In this exercise, we look for the biaxial strain in the (10-10) plane at which Y2GaInO6 (P-6m2) has a minimum direct gap of 2.563 eV, to within 0.009 eV. The calculations use PBEsol in VASP 6.6.1. The available runs cover -1, -0.5, 0, +0.5 and +1 %, and no other settings.

We start at 0 % and get 2.614 eV. We are above the target. To find out which direction helps, we run at +1 % as well, which gives 2.520 eV. A linear estimate based on the last two runs points to about +0.54 %. We take the nearest available setting, +0.5 %, which gives 2.568 eV. We are within the tolerance now, so the search stops here after three runs.